We look for the share of N replaced by P at which BN (zinc blende) has a mean nearest-neighbour distance of 1.73 Å. A result within 0.02 Å of this counts as a match. All runs use PBE in VASP 6.6.1. Only the following settings are open to us for calculations: 0, 25, 50, 75 and 100 %. Any answer must come from one of these.

The first run, at 100 %, gives 1.97 Å.

With 75 %, the next run gives 1.80 Å. We chose this setting because the first run, made at one end of the range, gave a value that was too high, which leaves only the settings on one side.

The value moved toward the target without reaching it. The next run goes further, to 50 %, and gives 1.74 Å.

We have reached 1.73 Å within the tolerance, and the search ends here.